Locating a desired value of density among crystals of space group C2

Among 10 crystals of space group C2, a crystal with a density of 8.37 g/cm³, within 0.10 g/cm³, was sought by calculating the density of one candidate after another with PBE+D3(BJ) in VASP. For all candidates, the mean atomic mass is known beforehand, as shown below.

| candidate | mean atomic mass (u) |
|---|---|
| TiCdCl6 | 47 |
| AlIn4SbAs2P2 | 82 |
| AlGaCl6 | 39 |
| NbAgP2Se6 | 74 |
| TeSeO6 | 38 |
| TeSe2 | 95 |
| AuSbP2Se6 | 85 |
| NbIBrO | 79 |
| Hg3TeS2 | 132 |
| TeSe11 | 83 |

Among crystals of space group C2, a higher mean atomic mass has in earlier results mostly gone with a higher density, which served as a guide in choosing the next candidate.

1. A calculation for AlIn4SbAs2P2, the first candidate, yields 5.03 g/cm³.
2. Since the value falls short of the target, the next candidate is Hg3TeS2, whose mean atomic mass is higher at 132 u. Its result is 8.36 g/cm³.

This crystal is therefore the one that was sought, and the search ended there.